## The share of Ge replaced by Si at which Ge (diamond) attains a given mean nearest-neighbour distance

Calculations with PW91 in GPAW 26.7.0 serve to find the share of Ge replaced by Si at which the mean nearest-neighbour distance of Ge (diamond) equals 2.438 Å within 0.004 Å. Runs could be performed at 0, 37.5, 50, 75 and 100 % and at no other settings.

Starting at 75 %, the result is 2.388 Å. Since the value is too low and one run leaves the direction open, the next run is at 100 %, giving 2.369 Å. A linear estimate from the last two runs puts the target near 9 %. The closest setting available is 0 %, which gives 2.495 Å. Drawn through the last two runs, a straight line meets the target at about 45 %. The next run is at 50 %, the nearest setting, and gives 2.428 Å. By a linear estimate from the last two runs, the target lies at about 43 %. The nearest setting, 37.5 %, yields 2.439 Å. With 2.439 Å at 37.5 %, the target is met after five runs.